**Locating a target band gap for ZnS (zinc blende) by varying the thickness of a film with (110) faces**

To find the thickness of a film with (110) faces that brings the band gap of ZnS (zinc blende) to 2.37 eV within 0.02 eV, a series of PBEsol calculations was run in VASP 6.6.1. Calculations are, however, available only at 3.8, 7.6, 11.4 and 15.1 Å, so the answer must be drawn from these settings alone.

Starting at 3.8 Å, one obtains 2.84 eV.

At the extreme setting tried first, the value came out too high. This leaves only the settings on one side of it, and of these 11.4 Å is the next to be tried, yielding 2.36 eV.

As this is within the tolerance of the target, the search is complete, having required two runs in all.